# Searching crystals that contain selenium for a target volume per atom

Which of 11 crystals that contain selenium has a volume per atom of 22.99 Å³, within 0.40 Å³? We calculate the volume per atom candidate by candidate with PET-OMat-S in UPET. The following table gives the known mean atomic mass of each candidate:

\begin{tabular}{lrr}
\hline
candidate & structure & mean atomic mass (u) \\
\hline
SnPb4Te4Se & Imm2 & 153.7 \\
Pb4TeSe2S & Cm & 143.3 \\
Na7LiSe4 & P-43m & 40.3 \\
Li6SeC & P-6m2 & 16.6 \\
Cd3PbSe4 & Amm2 & 107.5 \\
GaAgHg2Se2S2 & Fmm2 & 100.1 \\
Ga2CdSe4 & I-4 & 81.1 \\
Hg2TeSe & P3m1 & 151.9 \\
Cd4Pb2Se3S3 & P3m1 & 99.8 \\
Cd2HgSe2S & P3m1 & 102.6 \\
In4TeSe2S & Cm & 97.1 \\
\hline
\end{tabular}

Among crystals that contain selenium, a higher mean atomic mass mostly goes with a larger volume per atom, according to earlier results. We use this to pick the next candidate.

1. The first candidate is Cd4Pb2Se3S3, and its volume per atom comes out as 31.10 Å³.
2. To lower the result, we pick Na7LiSe4, whose mean atomic mass is lower at 40.3 u. The calculation gives 25.76 Å³.
3. Since the result is too high, we go to a lower mean atomic mass: Li6SeC, at 16.6 u, gives 13.38 Å³.

The search ends here without a match. The results so far and the search rule place the wanted mean atomic mass between 16.6 u and 40.3 u, but none of the untried candidates falls in that range. The closest value comes from Na7LiSe4, at 25.76 Å³.